## Which of the crystals of space group Pm has the desired density?

Calculations with r2SCAN+D3(BJ) in the unnamed code are used to identify which of 12 crystals of space group Pm reaches a density of 6.9 g/cm³, within 0.1 g/cm³, by taking the candidates one at a time. Below, the candidates are listed together with their mean atomic mass, which is already known.

| candidate | mean atomic mass (u) |
|---|---|
| HfTiSe6 | 88 |
| Zn3CdTe4 | 102 |
| Bi2Sb2Te5Se | 138 |
| Ga4Te3Se | 93 |
| NbW3Te4S4 | 107 |
| ZrTiSe3S3 | 59 |
| GeSnSe2S2 | 69 |
| ZrTiS6 | 41 |
| Nb2S3O | 50 |
| VMo3Te5S3 | 89 |
| Hf2WMoSe3S5 | 86 |
| Y3AlN4 | 44 |

In earlier results for crystals of space group Pm, a higher mean atomic mass has mostly been accompanied by a higher density. We use this trend to decide which of the candidates to examine. The first candidate is Nb2S3O, and its density comes out as 4.5 g/cm³. Because the last value is too low, the next candidate should have a higher mean atomic mass. Zn3CdTe4, at 102 u, is chosen and yields 5.7 g/cm³. Being below the target, the result points toward a higher mean atomic mass, so we calculate Bi2Sb2Te5Se (138 u) and find 7.0 g/cm³. With that, the search is over, since this crystal matches the target within the tolerance after three runs.